# Determination of the share of Sb replaced by As at which Al5Ga3Sb8 (Cm) attains a target estimated Vickers hardness

For Al5Ga3Sb8 (Cm), the share of Sb replaced by As giving an estimated Vickers hardness of 5.50 GPa, with a tolerance of 0.06 GPa, was searched for. The calculations were carried out at the PET-OMat-S+D3(BJ) level using UPET 0.3.1. For this search, computations are limited to the settings 0, 12.5, 62.5 and 75 %.

The first run, at 62.5 %, gave 5.20 GPa. The first value lies below the target. To establish which way to proceed, a second run was carried out at 75 %. The result was 5.54 GPa. This lies within the tolerance, and the search is ended.